This search looked for the strain along [0001] under uniaxial stress that gave Lu (hcp) a phonon-limited resistivity at 300 K of 41.06 μΩ cm, within 0.50 μΩ cm. The phonon-limited resistivity at 300 K was calculated with PBEsol, using the unnamed plane-wave code. Runs were possible only at the settings -2, -1, 0, +1 and +2 %, so the calculations were limited to these values.

A first run was made at −2 %. It gave 34.66 μΩ cm.

Since the first run had been at the end of the available settings and its value was too low, the remaining candidates all lay on one side. Running −1 % next gave 36.52 μΩ cm.

The last two runs, joined by a straight line, pointed to about +1.4 %. Since the nearest available setting was +1 %, the run was made there. It gave 40.86 μΩ cm.

As this was close enough to 41.06 μΩ cm, the search was finished.